The objective is a density of states near the Fermi level of 0.264 states/eV per atom for Pt2Si (P-62m), to within 0.008 states/eV per atom, by adjusting the thickness of a film with (10-10) faces. Each run is a PBEsol calculation in Quantum ESPRESSO. Only the following settings can be evaluated: 5.6, 11.2, 16.9 and 22.5 Å.

The search begins at 5.6 Å, which gives 0.396 states/eV per atom. With the first run at the limit of the range giving too high a value, the remaining settings all lie on one side of it. Of these, 11.2 Å is taken next. The result is 0.267 states/eV per atom. With 0.267 states/eV per atom at 11.2 Å, the result lies within the tolerance, and the search is concluded after two runs.